# Screening crystals that contain lithium by their effective hole mass

Out of 11 crystals that contain lithium, we look for a crystal whose effective hole mass comes to 0.70 mₑ, allowing 0.05 mₑ. Its effective hole mass is computed candidate by candidate with PBE in ABINIT 10.8.3. Before the search begins, it helps to recall the minimum direct gap of each candidate, which earlier calculations have already provided. These values are given in the following table.

```
candidate,minimum direct gap (eV)
Li6S2ICl (P4/mmm),3.724
Li4Br3Cl (Pm-3m),5.188
Li2ScBiS4 (C2/m),1.877
Li4AgCl5 (I4/mmm),3.804
Li3Bi (Fm-3m),0.915
Sr2Li2AsP (Pmm2),0.696
Na3Li3Sb2 (P3m1),0.903
Li3PSe2S2 (Fmm2),1.789
LiTaO3 (R-3),4.490
Li2Se (antifluorite),3.373
LiHS (Pmc2_1),3.487
```

In earlier results for crystals that contain lithium, a larger minimum direct gap has mostly been accompanied by a larger effective hole mass. We use this trend to decide which of the candidates to examine.

Taking Li4Br3Cl first, we obtain 1.18 mₑ.

That result is too high, so a crystal with a smaller minimum direct gap comes next: Li6S2ICl, whose minimum direct gap is 3.724 eV. It gives 0.95 mₑ.

Drawing a straight line through the two latest results, we expect the target near a minimum direct gap of 2.133 eV. The closest remaining candidate is Li2ScBiS4 (1.877 eV), which yields 0.71 mₑ.

Because this result meets the target of 0.70 mₑ within the tolerance, this crystal is the one the search was after.